This search covers 15 crystals that contain indium. The target is a volume per atom of 17.5 Å³, within 0.6 Å³, calculated with PET-MAD-S 1.6 in UPET for one candidate at a time. The table below gives the known mean atomic mass of every candidate.

```
candidate,structure,mean atomic mass (u)
GaIn7As8,Pm,92.05
Sc3InN4,C2/m,38.21
Al3In4P7,R3m,54.07
Sc3InC,Pm-3m,52.34
In4Au,Ccce,131.25
AlIn4As3P2,C2,77.30
InCuSeS,R3m,72.35
ScInSn,half-Heusler,92.83
Be2InCuS4,I-42m,40.58
GaIn2Sb2P,C2/m,95.64
AlGa3In4N8,P-4,50.47
Ga2InB3As2P4,P1,46.70
Al5InSb5As,Pm,77.79
In5AgAu4,Pm,146.98
AlInBSb3,Cm,86.32
```

The choice is guided by earlier results for crystals that contain indium: in these, a higher mean atomic mass mostly accompanies a larger volume per atom.

The calculation for Sc3InC, the first candidate, gives a volume per atom of 18.7 Å³. The result exceeds the target, so the search turns to a lower mean atomic mass. With Ga2InB3As2P4, whose mean atomic mass is 46.70 u, the value is 17.2 Å³. This matches the target of 17.5 Å³ within the tolerance, so the search is complete.